Which of the crystals that contain tungsten has the wanted formation energy

The task is to find, among 15 crystals that contain tungsten, one with a formation energy of -2.72 eV/atom ± 0.10 eV/atom. Candidates are calculated one by one with SCAN in VASP 6.6.1. Earlier calculations give the mean nearest-neighbour distance for each candidate. They are listed below.

```
candidate          mean nearest-neighbour distance (Å)
ZrWC (P3m1)                                       2.19
BaWF6 (Fm-3m)                                     2.04
NiWPb2O6 (Fm-3m)                                  2.10
TaWC2 (P4/mmm)                                    2.19
Nb4W5 (P-3m1)                                     2.72
W2MoSi4Ge2 (Fmm2)                                 2.59
WAs2 (I4/mcm)                                     2.56
Zr2HfWSi4 (Pm)                                    2.54
V2W2Si5Ge3 (Pm)                                   2.56
WMoO6 (C2/m)                                      1.89
HfWSi4 (Amm2)                                     2.58
HfTi2W3N6 (P3m1)                                  2.16
ZrWN (P3m1)                                       2.17
WMo7 (Im-3m)                                      2.72
NbWSi2Ge2 (P4mm)                                  2.65
```

Among crystals that contain tungsten, those with a larger mean nearest-neighbour distance mostly have a higher formation energy. Earlier results show this. The search uses it.

The search starts with NbWSi2Ge2. The result is -0.23 eV/atom. The result lies above the target. Next is BaWF6, with a smaller mean nearest-neighbour distance of 2.04 Å. It gives -3.01 eV/atom. A linear estimate from the last two results gives a mean nearest-neighbour distance of about 2.10 Å. The nearest remaining candidate is NiWPb2O6, with 2.10 Å. Its result is -1.74 eV/atom. After three runs, the search stops here. The wanted crystal should have a mean nearest-neighbour distance from 2.04 Å to 2.10 Å. This follows from the results so far and the search rule. No remaining candidate lies in that window. The closest result was for BaWF6, with -3.01 eV/atom.